At which biaxial strain in the (11-20) plane does the volume per atom of BeCd3Se2S2 (P3m1) reach 23.528 Å³, within 0.020 Å³? Calculations with PET-OMAD-S in UPET answer this. Runs can be made at -0.5, 0, +0.5 and +1 % only.

The first run is made at 0 %. The result is 23.568 Å³.

The last result was too high. In general, stretching a crystal usually gives it more volume. This led to -0.5 % as the next setting, with a result of 23.471 Å³. The results for -0.5 % and 0 % lie on either side of the target of 23.528 Å³. These two settings are neighbours, so no setting between them is available. Neither result is within the tolerance. The nearer one is 0 %, at 23.568 Å³. A straight line between them gives about -0.21 %.